# Density of InGaZnO4 (R3m) as a function of biaxial strain in the (0001) plane

We look for the biaxial strain in the (0001) plane that brings the density of InGaZnO4 (R3m) to 6.50 g/cm³ (tolerance 0.01 g/cm³), calculating with vdW-DF3-opt2 in Quantum ESPRESSO. Settings available for runs: -3, -2, -1 and 0 %. Intermediate values are not covered.

Starting at -2 %, the result is 6.42 g/cm³. So far the result is too low. It is known that stretching a crystal usually lowers its density, so -3 % is the next setting to try. It gives 6.50 g/cm³. This matches the target of 6.50 g/cm³ within tolerance. The search stops after two runs.